On the choice of biaxial strain in the (0001) plane that gives TiCrCN (R3m) a desired mean nearest-neighbour distance

We ask what biaxial strain in the (0001) plane brings the mean nearest-neighbour distance of TiCrCN (R3m) to 2.032 Å, allowing a deviation of 0.002 Å. The answer is sought through calculations with PBEsol in VASP 6.6.1. The search is confined to the settings -2, -1, 0, +1 and +2 %, since these are the only ones at which a run can be made.

At 0 %, the starting point, the result is 2.047 Å. It is known that stretching a crystal usually moves its atoms apart. With the current value too high, this fixes the side on which the search must continue, and the run with -1 % returned 2.037 Å. The direction was right but the step too small, so the next run is made further on, at -2 %, and gives 2.026 Å. Between -2 % and -1 % there is no further setting to try, and neither of them brings the result within the tolerance of the target. The closest approach is that of -1 %, which gives 2.037 Å. If the result varied linearly between the two, it would reach 2.032 Å at about -1.5 %.